The question is which of 12 crystals of space group R3c has an elastic constant C33 of 207.7 GPa, within 7.0 GPa. The elastic constant C33 is calculated for one candidate at a time with MACE-MPA-0 in MACE 0.3.16.

Earlier calculations give the mean nearest-neighbour distance of each candidate. The table lists these values.

```
candidate	mean nearest-neighbour distance (Å)
ScAlO3	1.9281
AlInSe3	2.6004
NaTaO3	2.0560
MgSiO3	1.8201
AlInS3	2.4320
LiTaSe3	2.5158
LiTaS3	2.3727
VAgS3	2.2950
Ag3AsO3	2.0124
ScFeO3	2.0085
ZnSiSe3	2.4011
AlInO3	1.9475
```

For crystals of space group R3c, the mean nearest-neighbour distance and the elastic constant C33 tend to move in opposite directions. A larger mean nearest-neighbour distance usually means a lower elastic constant C33. The search uses this pattern.

1. The first candidate is MgSiO3. Its elastic constant C33 comes out as 367.5 GPa.
2. The target is lower. Hence VAgS3 is tried, whose mean nearest-neighbour distance is larger at 2.2950 Å. Its value is 63.6 GPa.
3. If the last two results are joined by a straight line, the target corresponds to a mean nearest-neighbour distance of roughly 2.0698 Å. Among those not yet calculated, NaTaO3 (2.0560 Å) is nearest, and the result is 207.3 GPa.

This result meets the target of 207.7 GPa. The search ends with this crystal.